Calculations with PW91 in Quantum ESPRESSO were used to determine the pressure at which the band gap of BPO4 (I-4) reaches 7.651 eV, within 0.010 eV. Prior to these calculations, all structures were relaxed with PBEsol. No settings other than 0, 1.5, 3 and 4.5 GPa were considered in the calculations.

A first run is made at 0 GPa. It gives 7.490 eV. The extreme setting used first gave too low a value. Consequently, only the settings on one side were left to be tried, and the run with 1.5 GPa followed, yielding 7.579 eV. A straight line through the last two runs reaches the target at about 2.7 GPa. The nearest available setting is 3 GPa, which gives 7.654 eV. The deviation from the target is within the tolerance. The search was therefore closed.

The runs are summarized in the following table in the order in which they were made.

<table>
<tr><th>pressure (GPa)</th><th>band gap (eV)</th></tr>
<tr><td>0</td><td>7.490</td></tr>
<tr><td>1.5</td><td>7.579</td></tr>
<tr><td>3</td><td>7.654</td></tr>
</table>